Adjusting the density of Zr2Hf3C5 (R-3m) by varying the strain along [0001] under uniaxial stress

A search was made for the strain along [0001] under uniaxial stress at which the density of Zr2Hf3C5 (R-3m) equals 10.174 g/cm³ to within 0.010 g/cm³, using PET-OMat-S as implemented in UPET. Calculations are available only at -1, 0, +1 and +2 %, so the search is confined to these settings.

The search begins at 0 %, where the value is 10.144 g/cm³. Because stretching a crystal usually lowers its density, a result that is too low points to the side of the range where -1 % lies, and the run at that setting gave 10.199 g/cm³. The search thus closes without a match. The results at -1 % and 0 % lie on either side of the target of 10.174 g/cm³, with -1 % the nearer at 10.199 g/cm³, but neither is within the tolerance. Joining the two results by a straight line puts the target at approximately -0.5 %.